For LiAlSi (half-Heusler) I looked for the biaxial strain in the (110) plane that gives a mean nearest-neighbour distance of 2.5171 Å, accepting a deviation of up to 0.0030 Å. The calculations were done with PBEsol in GPAW. Only the following settings can be run: -2, -1, 0, +1 and +2 %.

The first run, at +2 %, gives 2.5717 Å. It is known that stretching a crystal usually moves its atoms apart. The value I have is too high, so I stepped to +1 % on the appropriate side and obtained 2.5661 Å. Closer, but still short of the target. Going further, to 0 %, gives 2.5606 Å. That step went the right way but not far enough, so I moved on to -1 %. It gives 2.5392 Å. A straight line through the last two runs reaches the target at about -2.0 %. The nearest available setting is -2 %, which gives 2.5174 Å. That meets the target within tolerance. I ended the search after five runs.

For reference, I have collected all runs in the table that follows, in the order in which they were made.

\begin{tabular}{lr}
\hline
strain (\%) & mean nearest-neighbour distance (Å) \\
\hline
2 & 2.5717 \\
1 & 2.5661 \\
0 & 2.5606 \\
-1 & 2.5392 \\
-2 & 2.5174 \\
\hline
\end{tabular}